At which strain along [010] under uniaxial stress does TiNb3O8 (Cmmm) reach a density of 5.458 g/cm³, within 0.006 g/cm³? This is answered with PBE calculations in GPAW 26.7.0. Only the settings -4.5, -3, -1.5 and 0 % are available for calculation.

Starting at 0 %, the result is 5.413 g/cm³.

The last result was too low. The relevant physical fact is that stretching a crystal usually lowers its density. Accordingly, -1.5 % was chosen next. This run gave 5.457 g/cm³.

The target is met within the tolerance. The search ends with this run.